# Pressure required for a chosen change in volume per atom in HfSnO4 (P-4m2)

Target: a change in volume per atom of -4.3 % for HfSnO4 (P-4m2), to within 0.2 %, by varying the pressure. Calculations were done with r2SCAN in VASP 6.6.1. The settings open to us are limited to 3, 6, 9 and 12 GPa.

At 3 GPa the result is -1.6 %. Starting from an extreme setting gave a value above the target. That leaves only the settings on one side, and 9 GPa comes next, at -4.3 %. That is within the tolerance of the target, so the search stops here.